Al4As3P (Pmm2): setting the volume per atom by means of share of As replaced by Sb

At which share of As replaced by Sb does Al4As3P (Pmm2) attain a volume per atom of 23.678 Å³, within a tolerance of 0.200 Å³? Calculations with PET-OMAD-S in UPET 0.3.1 are used to answer this. The set of admissible settings is restricted to 0, 33.3, 66.7 and 100 %.

At 100 %, the starting point, the calculation returns 26.623 Å³. With the first run placed at the limit of the range and its value above the target, the choice of direction is fixed. The workflow proceeds to 66.7 %, for which the result is 25.140 Å³. A straight line through the last two runs reaches the target at about 34 %. The nearest available setting is 33.3 %, which gives 23.624 Å³. This value agrees with the target of 23.678 Å³ within the tolerance, so no further run is required.

The following table records every run described above, in the order of execution.

```json
[
  {"share replaced (%)": 100, "volume per atom (Å³)": 26.623},
  {"share replaced (%)": 66.7, "volume per atom (Å³)": 25.140},
  {"share replaced (%)": 33.3, "volume per atom (Å³)": 23.624}
]
```